# Exercise: the pressure that gives Al3Pt2 (P-3m1) a chosen density

Exercise: at which pressure does the density of Al3Pt2 (P-3m1) reach 9.929 g/cm³, within 0.040 g/cm³? Calculations with MEAM in LAMMPS 22 Jul 2025 answer this. The available settings are limited to 0, 5, 10 and 15 GPa.

We begin at 15 GPa and obtain 10.376 g/cm³.

So far the result is too high, and pressure raises the density. This points to 5 GPa, which gives 9.910 g/cm³. This lies within the tolerance, so the search ends after two runs.